**A search among crystals that contain indium for a prescribed band gap**

The question addressed here is which of 11 crystals that contain indium has a band gap of 1.385 eV, within 0.050 eV. The band gap is calculated with PBE0@PBE in GPAW, one candidate at a time. Prior to these calculations, all structures were relaxed with r2SCAN. The mean atomic mass of each candidate is already known and is listed below.

| candidate | mean atomic mass (u) |
|---|---|
| GaInAsP (Pmm2) | 73 |
| Al2GaInN4 (Cm) | 37 |
| AlIn2As3 (Imm2) | 80 |
| Al2Ga2InSb4As (C2) | 87 |
| AlIn3As2P2 (Cmm2) | 73 |
| YIn2N3 (C2/c) | 60 |
| Al4GaIn5Sb8As2 (C2) | 94 |
| Al3Ga2In3As2P6 (P1) | 56 |
| AlGa2In3P6 (Cm) | 58 |
| AlIn2N3 (I-4m2) | 50 |
| AlGaIn2P4 (Pm) | 56 |

Among crystals that contain indium, a higher mean atomic mass has mostly gone with a smaller band gap in earlier results, and the search makes use of this.

The first crystal calculated is AlGa2In3P6, with the result 2.323 eV.

The result lies above the target. Moving to a higher mean atomic mass, the next candidate is AlIn2As3, at 80 u, and it gives 1.583 eV.

A straight line through the last two results puts the target at a mean atomic mass of about 86 u. Of those left, Al2Ga2InSb4As comes nearest (87 u), and it gives 1.503 eV.

Since the value is too high, a candidate with a higher mean atomic mass follows, namely Al4GaIn5Sb8As2 with 94 u. The calculation gives 1.378 eV.

The search is complete, since this crystal meets the target, 1.385 eV.